## Search among crystals of space group P-3m1 for a target maximum zone-centre phonon frequency without LO shift

Among 10 crystals of space group P-3m1, one with a maximum zone-centre phonon frequency without LO shift of 196.1 cm⁻¹, within 6.0 cm⁻¹, was sought. Each candidate was calculated in turn with vdW-DF-C09 in SIESTA. Known values of the mean atomic mass for the candidates were as follows:

```
candidate   mean atomic mass (u)
MgPb2TeSe2                120.71
NbSn3S8                    58.79
ZnNiBi2                   135.51
Mg3Bi2                     98.17
Mg3As2                     44.55
NiRuBi2                   144.43
Mg3P2                      26.97
Sc2Zn2S5                   42.33
Mg3Sb2                     63.29
In2NiPdSn4                108.70
```

For crystals of space group P-3m1, a higher mean atomic mass had mostly gone with a lower maximum zone-centre phonon frequency without LO shift in earlier results, and this was used to decide which candidate to try.

The first candidate was Mg3Sb2, with a maximum zone-centre phonon frequency without LO shift of 257.9 cm⁻¹.

The value was above the target. A higher mean atomic mass was needed, and Mg3Bi2, at 98.17 u, gave 231.7 cm⁻¹.

Too high, so the search moved to a higher mean atomic mass, choosing MgPb2TeSe2 at 120.71 u. It gave 234.6 cm⁻¹.

With MgPb2TeSe2, the result moved away from the target despite its mean atomic mass. The rule of thumb did not hold here, and the search went on. Since the value exceeded the target, NiRuBi2, with its higher mean atomic mass of 144.43 u, was taken next, giving 192.2 cm⁻¹.

That result was within the tolerance, and the search among the crystals ended with this one.